Pressure needed for a chosen minimum direct gap in AlGa3P4 (Amm2)

Question: at which pressure does the minimum direct gap of AlGa3P4 (Amm2) come to 2.204 eV, within 0.006 eV? I answer it with HSE06@PBE calculations in GPAW 26.7.0. I relaxed all crystal structures with PBEsol before these calculations. My choice is limited to 0, 1.5, 3, 4.5 and 6 GPa.

I start at 0 GPa. It gives 2.287 eV.

I started at one end of the available settings and the value was too high. Every remaining setting lies on one side. With 3 GPa the value is 2.229 eV.

Drawing a straight line through the last two results, I expect the target at about 4.3 GPa. At 4.5 GPa, the nearest setting, the result is 2.201 eV.

This result is within the tolerance, so no further runs are needed.